Tuning the lattice thermal conductivity at 300 K of AlN (wurtzite) by biaxial strain in the (11-20) plane

The target is a lattice thermal conductivity at 300 K of 331 W/(m K) for AlN (wurtzite), with a tolerance of 2 W/(m K). The biaxial strain in the (11-20) plane is varied between runs, each calculated with r2SCAN in VASP. At settings other than -2.25, -1.5, -0.75 and 0 %, no runs could be done.

The calculation at -2.25 % serves as a starting point and gives 381 W/(m K). The value from the first run is too high, and that run used the extreme setting. Accordingly, the search continues on the one remaining side with -0.75 %, which gives 353 W/(m K).

A linear estimate from the last two results places the target near +0.43 %. The run is made at 0 %, the closest available setting, and yields 332 W/(m K). Since this value satisfies the tolerance, the search terminates after three runs.